## A crystal with a chosen maximum atomic spin moment among crystals with the cubic Laves structure

Among 8 crystals with the cubic Laves structure, we search for a maximum atomic spin moment of 1.03 μB, with a tolerance of 0.07 μB. The maximum atomic spin moment is calculated for one candidate after another, with r2SCAN in the unnamed plane-wave code.

We already have the density of states near the Fermi level for each candidate from earlier calculations. Here they are.

```
candidate,DOS within 0.2 eV of the Fermi level (states/eV per atom)
ScCo2,0.97
ThFe2,1.17
HfCo2,0.48
ErAl2,0.95
TiZn2,0.42
DyAl2,2.01
LuCo2,1.04
TaCo2,0.78
```

I used a trend from earlier results for crystals with the cubic Laves structure. In these, a higher density of states near the Fermi level mostly comes with a larger maximum atomic spin moment.

We start with TaCo2. The result is 1.52 μB. The value is too high, so the next crystal needs a lower density of states near the Fermi level. We try HfCo2 (0.48 states/eV per atom) and get 1.34 μB. That value is too high. We move to a lower density of states near the Fermi level and take TiZn2, whose density of states near the Fermi level is 0.42 states/eV per atom. The result is 1.05 μB. It meets the target within the tolerance. The search needed three runs to find this crystal.